Using GFN1-xTB in tblite 0.8.0, we will search for the biaxial strain in the (0001) plane at which the density of InMo6Se8 (R-3) comes to 7.12 g/cm³, allowing a deviation of 0.02 g/cm³. For this question, the allowed settings are -1, 0, +1 and +2 %. A run at any other setting is not possible.

At 0 %, the first run comes out at 7.36 g/cm³.

So far the value is too high. Since stretching a crystal usually lowers its density, the next setting should lie on the side this points to, so we try +2 %. It gives 7.13 g/cm³.

That is within the tolerance of the target, so the search is finished.